The pressure at which PdTe2 (CdI2 type) reaches the target Fermi velocity

This search looks for the pressure at which the Fermi velocity of PdTe2 (CdI2 type) equals 6.92 ×10⁵ m/s, with a tolerance of 0.09 ×10⁵ m/s. The calculations are done with PBE in VASP. Runs can be performed at 0, 1.5, 3 and 6 GPa and at no other settings.

Run one is made at 0 GPa and gives 6.32 ×10⁵ m/s.

A value too low at the extreme setting leaves settings on one side only. Of these, 3 GPa comes next. Its result is 6.71 ×10⁵ m/s.

By a linear estimate from the two most recent runs, the target lies at about 4.6 GPa. At 6 GPa, the nearest available setting, the result is 7.15 ×10⁵ m/s.

No available setting reaches the target of 6.92 ×10⁵ m/s within the tolerance. It lies between the results for the neighbouring settings 3 GPa and 6 GPa. The closer of these is 3 GPa, which gives 6.71 ×10⁵ m/s. By linear interpolation, the target would be reached at about 4.4 GPa.